### Which of the crystals that contain bromine reaches a target density

Using MACE-MPA-0 in MACE, we calculate the density of 13 crystals that contain bromine one after another until one reaches 3.4 g/cm³ within 0.2 g/cm³.

For every candidate, the mean atomic mass is already known and appears in the following table.

| candidate | structure | mean atomic mass (u) |
|---|---|---|
| Hg2AsBr | R-3m | 139.00 |
| LaBr3 | P6_3/m | 94.66 |
| CsIBr2 | R-3m | 104.90 |
| BaHBr | P4/nmm | 72.75 |
| RbSe3Br | R3m | 80.46 |
| HfBr2 | fluorite | 112.77 |
| LaYBr3Cl3 | P-6 | 71.73 |
| NaAgBrCl | R3m | 61.55 |
| RbScPBr | R3m | 60.33 |
| VBrO2 | P4/mmm | 40.71 |
| LaTeBr | Pnma | 115.47 |
| Y2PBr2Cl | P4/mmm | 67.34 |
| CdHgPBr | Pmm2 | 105.97 |

For crystals that contain bromine, earlier results link a higher mean atomic mass to a higher density in most cases, which directs the search.

The first candidate, LaYBr3Cl3, gives 4.2 g/cm³. Since the result is too high, the next candidate has a lower mean atomic mass. For RbScPBr (60.33 u), we obtain 3.5 g/cm³. This crystal meets the requirement, and no further candidates need checking.